Finding the pressure that gives AlGa2BN4 (P3m1) a chosen lattice parameter a

At which pressure does the lattice parameter a of AlGa2BN4 (P3m1) come to 3.0015 Å, within 0.0020 Å? Calculations with MACE-MPA-0 in MACE give the answer. Keep in mind that runs exist for 0, 2, 4, 6 and 8 GPa only.

At 4 GPa, the first run gives 3.0212 Å. Given that the value is too high and that pressure usually shortens the lattice parameters, the appropriate next setting is 8 GPa. It yields 3.0014 Å. With this result the target of 3.0015 Å is met, and the search ends. For an exact value of 3.0015 Å, interpolation between the runs gives about 7.98 GPa.